The task is to tune the pressure for H9C14NO (P2_1/c) until its minimum direct gap is 0.425 eV, give or take 0.020 eV. Each run is an r2SCAN+D4 calculation in the unnamed code. Runs are possible only at 0, 1.5, 3 and 4.5 GPa.

At 0 GPa, the first run gives 0.634 eV. The first run used the setting at one end of the range, and its value came out too high. Only settings on one side remain, so 1.5 GPa is next. It gives 0.426 eV. The tolerance is met, and no further run is needed.